Calculations with PBE in VASP are used to find the strain along [001] under uniaxial stress that gives Ge2Sn2Te3Se (Cm) a transverse strain of 0.312 %, with a tolerance of 0.070 %. Runs are available at -1.6, -0.8, +0.8 and +1.6 % and at no intermediate or further settings.

A first run at -1.6 % results in 0.597 %.
Because a crystal that is stretched in one direction usually shrinks across it, a value that is too high indicates which side to search. The next setting was -0.8 %, and the result was 0.302 %.
This is within the tolerance, so the search ends after two runs.
Interpolated between the calculated points, the setting for exactly 0.312 % is about -0.827 %.